The task is to find the biaxial strain in the (001) plane that brings the volume per atom of TiRu3O8 (P2/m) to 10.694 Å³, within 0.008 Å³. Each run is a calculation with SevenNet-l3i5 in SevenNet. The allowed settings are -3, -2, -1 and 0 %, and no others.

At 0 %, the calculation gives 10.745 Å³. Physics helps here: stretching a crystal usually gives it more volume. The current value is too high. So we move to -1 %. Its result is 10.697 Å³. This lies within the tolerance, so we are done.